SnPbSeS (Amm2): reaching a set band gap by adjusting pressure

The question for SnPbSeS (Amm2) is at which pressure its band gap reaches 0.863 eV, within 0.030 eV. I am answering it with GLLB-SC calculations in GPAW 26.7.0. The crystal structures used here had already been relaxed with r2SCAN before I ran these calculations. I have set up calculations at 0, 2, 4 and 6 GPa only. Settings between these values are not possible.

I started at 4 GPa, which gives 1.010 eV. The value is too high so far. With only one point the direction is unknown, so next I calculated at 0 GPa and got 1.389 eV. From a straight line through the two most recent points, the target should be near 5.6 GPa. Running at 6 GPa, the closest available setting, gives 0.874 eV. That is close enough to the target of 0.863 eV, and the search ends here.

The runs described in this report are summarised below in the order they were made.

| pressure (GPa) | band gap (eV) |
|---|---|
| 4 | 1.010 |
| 0 | 1.389 |
| 6 | 0.874 |